## The volume per atom of WGeO5 (I4mm) as the pressure is varied

In this exercise we ask at which pressure the volume per atom of WGeO5 (I4mm) reaches 15.472 Å³, within 0.030 Å³. We answer the question with PET-MAD-S 1.6 calculations in UPET 0.3.1. The set of possible settings is fixed: runs can be made at 0, 1.5, 3, 4.5 and 6 GPa, but not at any other value.

Our first run is at 0 GPa, and it comes out at 15.969 Å³. Our current result is too high, and we know that pressure lowers the volume per atom. This tells us which side of the range to search, and the next run, with 3 GPa, gives 15.641 Å³.

The linear estimate based on the last two runs is about 4.5 GPa. Since 4.5 GPa is the nearest setting we have, we run there and find 15.484 Å³. That is close enough to the target of 15.472 Å³, and the search stops after three runs.